# Dependence of the formation energy of GeSnSb4Te8 (single layer) on share of Te replaced by Se

This section determines, by PBEsol calculations in GPAW, the share of Te replaced by Se for which the formation energy of GeSnSb4Te8 (single layer) is -0.116 eV/atom, within 0.008 eV/atom. The setting can take only the values 0, 25, 50, 75 and 100 %, and no others are available for calculation.

A first calculation at 25 % gives a value of -0.140 eV/atom. Since the value is too low and its dependence on the setting is not yet known, a further run is made at 50 %. It gives -0.174 eV/atom.

Drawing a straight line through the two latest results gives about 7 % for the target. The run is made at 0 %, the nearest available setting, and yields -0.112 eV/atom. As this is within the tolerance of the target value, no further runs were made. The search required three runs.